Setting the mean nearest-neighbour distance of TiRuTe (half-Heusler) by varying the biaxial strain in the (111) plane

The aim here is to find the biaxial strain in the (111) plane at which the mean nearest-neighbour distance of TiRuTe (half-Heusler) comes to 2.5683 Å, within 0.0060 Å. Each step is an r2SCAN calculation run in VASP. Calculations are available only at 0, +1.5, +3 and +4.5 %, so the answer has to be one of these settings.

We begin at 0 % and obtain 2.6439 Å.

Too high at the outermost setting: the remaining candidates all lie on one side. Moving to +1.5 %, we obtain 2.6132 Å.

Drawing a straight line through the last two results, we expect the target near +3.7 %. We therefore run at +3 %, the closest available setting, and obtain 2.5838 Å.

We are closer but not there yet. Going further, to +4.5 %, yields 2.5556 Å.

Here the search finds no suitable setting. 2.5683 Å falls between the results of +3 % and +4.5 %, two neighbouring settings, and both lie outside the tolerance. The closest result is that of +4.5 %, namely 2.5556 Å, and a linear interpolation suggests +3.8 %.

All of the calculations mentioned so far appear below, listed in the order in which they were run.

| strain (%) | mean nearest-neighbour distance (Å) |
|---|---|
| 0 | 2.6439 |
| 1.5 | 2.6132 |
| 3 | 2.5838 |
| 4.5 | 2.5556 |